## HfNb3O8 (Immm): steering its volume per atom with the pressure

For HfNb3O8 (Immm), the goal is a volume per atom of 12.137 Å³, with a tolerance of 0.030 Å³. The setting to vary is the pressure, and each run is a SevenNet-l3i5 calculation in SevenNet 0.13.0. The available runs cover 0, 3, 6 and 12 GPa and nothing in between.

Starting from 12 GPa, the calculation gives 11.872 Å³. So far the result is too low, and pressure lowers the volume per atom. That points the search toward 6 GPa, where the value becomes 12.131 Å³. This lies close enough to the target to end the search.